Which strain along [100] under uniaxial stress gives ZrI4 (P2/c) a transverse strain of 0.33 % within 0.07 %? Calculations with PBE+D3(BJ) in VASP 6.6.1 answer this. Only -2.4, -1.2, +1.2 and +2.4 % can be used as settings for the runs.

The first run, at +1.2 %, gives -0.30 %. The search moves to -2.4 %, because the value is too low and a crystal that is stretched in one direction usually shrinks across it. The result there is 0.76 %. By a linear estimate, the target lies at about -0.9 %. The next run uses -1.2 %, the nearest available, and gives 0.35 %. The tolerance is met, and the search concludes.